At which biaxial strain in the (001) plane does the maximum zone-centre phonon frequency without LO shift of BP (zinc blende) reach 499.8 cm⁻¹, within 2.0 cm⁻¹? You answer this with MACE-MPA-0 calculations in MACE. Only the settings -3, -1.5, 0, +1.5 and +3 % are available for runs.

The first run, at +3 %, gives 486.4 cm⁻¹.

The first value is too low, and the setting behind it already lies at the edge of the range. The remaining candidates all lie on one side, and +1.5 % comes next. It yields 487.2 cm⁻¹.

The result approaches the target without reaching it, so 0 % comes next and gives 489.6 cm⁻¹.

The last step went the right way but not far enough, so the next run goes further, to -3 %. It gives 517.0 cm⁻¹.

A straight line through the two latest points meets the target at roughly -1.1 %. At -1.5 %, the nearest setting, the result is 501.1 cm⁻¹.

This lies within the tolerance, so the search stops.